Searching crystals with the rock-salt structure for a crystal with the Fermi velocity I need

Among 8 crystals with the rock-salt structure, I looked for one with a Fermi velocity of 6.25 ×10⁵ m/s (within 0.40 ×10⁵ m/s), calculating the candidates one after another with RPBE in Elk. Before these calculations, all structures had been relaxed with PBE. For all candidates the mean atomic mass is known in advance, as shown in the following table.

```
candidate	mean atomic mass (u)
AlP	29
TiN	31
TiSi	38
SiSn	73
CoSi	44
InSi	71
SiGe	50
SiPb	118
```

In earlier results for crystals with the rock-salt structure, those with a higher mean atomic mass have mostly had a higher Fermi velocity as well, and this guides the choice here. Starting with InSi, the calculation gives 11.98 ×10⁵ m/s. Being too high, this calls for a candidate with a mean atomic mass that is lower. TiN, at 31 u, gives 7.03 ×10⁵ m/s. That is too high, so the next candidate should have a mean atomic mass that is lower: AlP, with 29 u. It gives 6.41 ×10⁵ m/s. This is the one we were after, which ends the search after three runs.